The search seeks, among 10 crystals that contain aluminium, one with a density of 5.329 g/cm³ to within 0.200 g/cm³, calculating each candidate in turn with PBEsol in GPAW 26.7.0.

The table lists the known mean atomic mass of every candidate.

```
candidate,structure,mean atomic mass (u)
MnAlSn,P4/nmm,66.88
ScAlInN3,P4mm,38.13
Al3Cu2Ir,P4/mmm,66.71
TiNbAlC,P-3m1,44.94
Al4AsP3,Cm,34.47
BaSrAl2Pt2,Pmm2,111.51
Ti2MnAl2FePt2,P-4m2,81.33
AlB2N3,Cm,15.10
AlCoAg2,P3m1,75.41
Al3AsP2,C222,36.30
```

The choice is guided by earlier results for crystals that contain aluminium, in which the density is mostly higher where the mean atomic mass is higher. Ti2MnAl2FePt2 is taken first and gives 9.999 g/cm³. The value is too high. Al3AsP2 is calculated next, because its mean atomic mass of 36.30 u is lower. The result is 2.830 g/cm³. A straight line through the last two results puts the target at a mean atomic mass of about 52.00 u. Of those left, TiNbAlC comes nearest (44.94 u) and gives 5.335 g/cm³. It is thus the crystal sought, found after three runs.